## Tuning the density of NiPtSi2 (Pmc2_1) by strain along [010] under uniaxial stress

For NiPtSi2 (Pmc2_1), we look for the strain along [010] under uniaxial stress that gives a density of 9.53 g/cm³ within 0.01 g/cm³. The density is calculated with PBEsol, using VASP 6.6.1. For this question, the set of allowed settings is fixed: 0, +1.2, +2.4 and +3.6 %.

At 0 %, the first run gives 9.66 g/cm³.

At this point the result is too high. It is known that stretching a crystal usually lowers its density. Applying this, the next setting is +2.4 %, and the run gives 9.57 g/cm³.

A straight line through the last two runs reaches the target at about +3.5 %. The nearest available setting is +3.6 %, and it gives 9.53 g/cm³.

This result is within the tolerance, and the search ends after three runs.